This section seeks the biaxial strain in the (0001) plane at which Co9Mo (P-6m2) attains a density of 9.606 g/cm³, to within 0.020 g/cm³, using PBEsol as implemented in the unnamed plane-wave code. Calculations are available only at -1.6, -0.8, 0, +0.8 and +1.6 %, so the answer can be given only in terms of these settings.

Starting at -1.6 %, the first run returns 9.723 g/cm³. It is established that stretching a crystal usually lowers its density. As the value found up to this point is too high, the search continued at -0.8 %, where the calculation gave 9.615 g/cm³. With this value inside the tolerance, the search is complete, having taken two runs in total.